We want the biaxial strain in the (001) plane that brings the band gap of SrS (rock salt) to 3.483 eV, allowing 0.003 eV either way. Calculations with HSE06@PBE in GPAW 26.7.0 settle this. For the structures, we relied on a prior relaxation with PBEsol. Calculations are only available at the following settings: -1.5, -0.75, 0, +0.75 and +1.5 %.

At 0 %, the first run gives 3.475 eV. We are below the target but do not yet know which way to go, so we also run at +1.5 %. That gives 3.491 eV.

Drawing a straight line through the last two results puts the target at about +0.75 %. We run at +0.75 %, the closest setting available, and get 3.483 eV. That is within the tolerance, so the search stops here.